## Which thickness of a film with (110) faces gives ZrN (rock salt) the surface energy I want

At which thickness of a film with (110) faces does the surface energy of ZrN (rock salt) reach 2.960 J/m², within 0.002 J/m²? I answered this with PBEsol calculations in Quantum ESPRESSO. Runs are possible at 4.8, 6.4, 8.1 and 9.7 Å and at no other settings.

At 8.1 Å the result is 2.955 J/m². That is too low, and one run does not show which way to go, so I tried 9.7 Å. It gives 2.845 J/m². That step went the wrong way, so I tried 4.8 Å, on the other side. It gives 2.992 J/m². Since 4.8 Å and 8.1 Å bracket the target, the next run is at 6.4 Å, between them, giving 2.960 J/m². This lies within the tolerance, which ends the search after four runs.